Runs with r2SCAN in the unnamed plane-wave code are to find the biaxial strain in the (0001) plane at which the in-plane stress of GaN (wurtzite) is 8.104 GPa, within 0.900 GPa. Only -2, -1, +1 and +2 % are available as settings.

Start at −1 %, giving −4.674 GPa. The result so far is too low, and more stretching needs more tensile stress. +1 % is therefore next and gives 4.333 GPa. The last two points, joined by a straight line, give about +1.8 %. Closest available is +2 %, giving 8.335 GPa. This is within tolerance, and the search ends after three runs.